### KNbO3 (R3m): band gap as controlled by biaxial strain in the (0001) plane

The aim is to find the biaxial strain in the (0001) plane at which KNbO3 (R3m) has a band gap of 3.080 eV (tolerance 0.005 eV). Calculations were run with LAK in VASP 6.6.1. The available settings are limited to -2.25, -1.5, -0.75 and 0 %.

The search begins at 0 %, which yields 3.182 eV. The first run used a setting at one end of the available range, and its value was too high. Only settings on one side therefore remain, and the next is -1.5 %, which gives 3.111 eV.

On a straight-line estimate the target falls at about -2.15 %, so the next run is at the nearest setting, -2.25 %. It gives 3.080 eV. This meets the target within the tolerance, and the search finished after three runs.